We search for the biaxial strain in its plane at which the mean nearest-neighbour distance of HfSnTe2Se2 (single layer) equals 2.721 Å within 0.001 Å, using PBEsol in GPAW. Runs can only be done at -1, -0.5, 0, +0.5 and +1 %. Nothing in between is available.

We start at +1 % and obtain 2.734 Å. So far the result is too high. It is known that stretching a crystal usually moves its atoms apart. This points to 0 % as the next setting, and it gives 2.727 Å. A straight line through the last two runs reaches the target at about -0.86 %. The nearest available setting is -1 %, which gives 2.721 Å. This lies within the tolerance, and the search ends.